## Search among crystals that contain tellurium for a given maximum zone-centre phonon frequency without LO shift

Problem: which of 10 crystals that contain tellurium has a maximum zone-centre phonon frequency without LO shift of 147.42 cm⁻¹, within 7.00 cm⁻¹? The maximum zone-centre phonon frequency without LO shift is calculated with PET-OMAD-S in UPET 0.3.1, one candidate at a time. The following table lists the mean nearest-neighbour distance of each candidate, known from earlier calculations.

| candidate | mean nearest-neighbour distance (Å) |
|---|---|
| Pd2TeSe (P-6m2) | 2.700 |
| Mg4Te2SeS (R3m) | 2.595 |
| Pt2RhTe6 (C2/m) | 2.665 |
| Zn2Hg2Te3Se (Pm) | 2.614 |
| GeSn2Te2Se (P-3m1) | 2.971 |
| MgAg2SnTe3S (Cc) | 2.580 |
| MgHgTe2 (P6_3mc) | 2.797 |
| Sn3TeSe2 (P2/m) | 3.007 |
| CaAgTeF (P4/nmm) | 2.627 |
| MgCdHgTe3 (Imm2) | 2.801 |

Within crystals that contain tellurium, earlier results show that candidates with a larger mean nearest-neighbour distance mostly have a lower maximum zone-centre phonon frequency without LO shift. The next candidate is chosen accordingly.

First candidate: MgAg2SnTe3S, with 330.64 cm⁻¹.

The last result is too high, so the next candidate has a larger mean nearest-neighbour distance: Sn3TeSe2, with 3.007 Å. It gives 147.06 cm⁻¹.

This crystal meets the target 147.42 cm⁻¹ within the tolerance, so it is the one sought. The search ends after two runs.